The biaxial strain in the (001) plane at which Ni2PdPtGe4 (Pm) attains a volume per atom of 15.020 Å³, within 0.030 Å³, is sought through calculations with r2SCAN in VASP. The runs are restricted to -2, -1, 0, +1 and +2 %.

Run one, at 0 %, gives 14.898 Å³. With the current value too low, the search moves to +1 %, because stretching a crystal usually gives it more volume. This setting gives 15.035 Å³. As this lies within the tolerance, no further runs are needed. The search took two runs.